### The biaxial strain in the (001) plane at which SrTiO3 (cubic perovskite) reaches a target density

We search for the biaxial strain in the (001) plane that sets the density of SrTiO3 (cubic perovskite) to 5.27 g/cm³ within 0.01 g/cm³. Each run uses MACE-MPA-0 in MACE 0.3.16. Calculations are available only at -4.5, -3, -1.5 and 0 %.

The first run, at 0 %, gives 4.97 g/cm³. The current result is too low. It is known that stretching a crystal usually lowers its density. This points to −3 %, which yields 5.17 g/cm³. We draw a straight line through the last two results. It reaches the target at about −4.5 %. At −4.5 %, the nearest option, we obtain 5.27 g/cm³. This agrees with the target within the tolerance, and the search ends.